Question: which of 11 crystals that contain gallium has a band gap of 1.3 eV, within 0.2 eV? The band gap is calculated with revTPSS in VASP 6.6.1, one candidate at a time.

For each candidate, the mean nearest-neighbour distance from earlier calculations is as follows.

| candidate | mean nearest-neighbour distance (Å) |
|---|---|
| AlGa3InSb5 (R3m) | 2.673 |
| GaP (zinc blende) | 2.362 |
| ScAlGa2O6 (R3) | 1.934 |
| Sc2GaN3 (P-3m1) | 2.201 |
| AlGaF6 (R-3) | 1.827 |
| GaAlSb2 (R3m) | 2.659 |
| GaF3 (R-3c) | 1.907 |
| Cs2Ga2Br3Cl3 (Fmm2) | 2.777 |
| AlGaAsN (P-6m2) | 2.204 |
| Ga2CS (P3m1) | 2.072 |
| Al3GaB2Sb6 (P31m) | 2.444 |

The selection uses a trend seen in earlier results for crystals that contain gallium: a larger mean nearest-neighbour distance mostly comes with a smaller band gap. First, GaAlSb2 is calculated, giving 0.6 eV. The value is below the target. The next candidate, Al3GaB2Sb6, has a smaller mean nearest-neighbour distance (2.444 Å) and gives 0.0 eV. Contrary to the rule, Al3GaB2Sb6 lies further from the target than the previous candidate, so the mean nearest-neighbour distance does not determine the result alone. Since the result falls short of the target, the search turns to AlGaAsN, whose mean nearest-neighbour distance is smaller, at 2.204 Å. Its result is 0.0 eV. This is too low, so a crystal with a smaller mean nearest-neighbour distance is next: Ga2CS, with a mean nearest-neighbour distance of 2.072 Å. It gives 1.2 eV. This meets the target within the tolerance, and the search among the crystals ends here.